Here the task is to tune the pressure until the maximum zone-centre phonon frequency without LO shift of LiGe2BiO6 (P4/mmm) is 896 cm⁻¹, within 5 cm⁻¹. The runs are done with PBE in the unnamed code. Keep in mind that runs exist for 0, 3, 6, 9 and 12 GPa only.

At 0 GPa, the first calculation gives 817 cm⁻¹. With 3 GPa, the next run gives 846 cm⁻¹. This is the only direction left, because the first run used the last setting at one end of the range and its value was too low. Drawing a straight line through the last two results, we expect the target at about 8.2 GPa. We run at the closest available setting, 9 GPa, and get 897 cm⁻¹. This lies within the tolerance of the target, so no further runs are needed.